Which number of layers brings the minimum direct gap of AlN (P-6m2) to 3.15 eV, within 0.02 eV? PBE calculations in GPAW 26.7.0 give the answer. The structures were relaxed beforehand with rVV10, a different method. Runs are possible only at 1, 2, 3 and 4 layers.

At 2 layers, the first run gives 3.20 eV. That is too high, and one run does not show which way to go, so a second run follows at 4 layers: 3.00 eV. The results at 2 layers and 4 layers bracket the target. The next run, at 3 layers, gives 3.14 eV. The result is within tolerance, which ends the search after three runs.